Finding a crystal with a set band gap among crystals that contain sodium

The question is which of 10 crystals that contain sodium has a band gap of 2.438 eV, within 0.090 eV. The band gap is calculated with LDA in VASP 6.6.1, one candidate at a time.

For each candidate, the mean atomic mass is already known. It is given below.

| candidate | structure | mean atomic mass (u) |
|---|---|---|
| NaTlS2 | R-3m | 73 |
| Na4Br2O | I4/mmm | 38 |
| Na2Li2TeSe | P4mm | 44 |
| Na2S | antifluorite | 26 |
| NaSiSn | P4/nmm | 57 |
| BaNaZrNbO6 | F-43m | 44 |
| NaLuS2 | R-3m | 66 |
| Na4Ta3NbO12 | Im-3m | 46 |
| Na2Ga3 | I4/mmm | 51 |
| NaWO2 | R-3m | 60 |

For crystals that contain sodium, earlier results link the mean atomic mass to the band gap. A higher mean atomic mass mostly means a smaller band gap. Candidates are chosen accordingly.

First, BaNaZrNbO6 is tried. Its band gap is 2.317 eV. The result falls short. The search moves to a lower mean atomic mass. The candidate is Na4Br2O, at 38 u. The result is 2.088 eV. Na4Br2O did not bring the result closer. The mean atomic mass is only a rough guide. Since the value is too low, Na2S follows. Its mean atomic mass of 26 u is lower. The calculation gives 2.497 eV. This crystal is the one sought. The search ends after three runs.